## Finding the pressure that gives SiO2 (P3_121) a target density

Using r2SCAN+D3(BJ) in VASP, we looked for the pressure at which the density of SiO2 (P3_121) equals 3.016 g/cm³ to within 0.020 g/cm³. Only the settings 0, 3, 6 and 9 GPa are available for runs, so the search is limited to these.

The search begins at 0 GPa, where the value is 2.692 g/cm³. Our current value is too low. Physics points the way here: pressure raises the density. Following that, we moved to 3 GPa and obtained 2.864 g/cm³. A linear estimate based on the last two runs suggests about 5.7 GPa, so the next run is at 6 GPa, which comes out at 3.004 g/cm³. With that, the result sits within the tolerance of the target, and the search closes after three runs.

The table below lists every run described above, in the order they were carried out.

```
pressure (GPa)  density (g/cm³)
0                         2.692
3                         2.864
6                         3.004
```